The question is which of 11 crystals that contain molybdenum reaches a density of 6.965 g/cm³, with a tolerance of 0.200 g/cm³. HSEsol calculations in the unnamed plane-wave code test one candidate at a time. The table gives the mean atomic mass, already known, for every candidate.

```
candidate            mean atomic mass (u)
GaMo2C (P6_3/mmc)                   68.41
TiNb2MoN4 (P3m1)                    48.21
TiV2MoN4 (P3m1)                     37.72
CrMoP2 (P-3m1)                      52.47
CoMo (Pmma)                         77.44
VMoC (P2/m)                         52.97
NiMo (Pmma)                         77.32
TiMoN (Imma)                        52.61
RuMo2 (I4/mmm)                      97.66
IrMo (Pmma)                        144.09
Ti6TaCu4Mo (I4/mmm)                 68.19
```

The choice rests on earlier results for crystals that contain molybdenum, in which a higher mean atomic mass mostly comes with a higher density.

The search starts with TiNb2MoN4, which gives 8.015 g/cm³.

The result is too high. Next is TiV2MoN4, whose mean atomic mass is lower at 37.72 u, and it gives 7.103 g/cm³.

Its result matches the target of 6.965 g/cm³ within the tolerance, and the search stops after two runs.